# Finding the pressure that gives PbF2 (fluorite) a chosen volume per atom

In this example, the question is at which pressure the volume per atom of PbF2 (fluorite) reaches 14.0 Å³, within 0.3 Å³. To answer it, we run calculations with r2SCAN in the unnamed code. In this tutorial, the only settings we can run are -2, -1, 0, 1.8, 4.2, 9, 18, 30, 45 and 60 GPa.

Our first try is at 0 GPa, and it gives 17.3 Å³. So far the value is too high. Since pressure lowers the volume per atom, the next setting should lie on the side this points to, so we try 9 GPa. It gives 15.8 Å³.

A straight line through the last two runs reaches the target at about 19.8 GPa. The nearest available setting is 18 GPa, which gives 14.8 Å³. Using a straight line through the two latest results, the estimate is about 25.2 GPa. The closest setting we can use is 30 GPa, and it yields 13.8 Å³. Since this lies within the tolerance, no further runs are needed.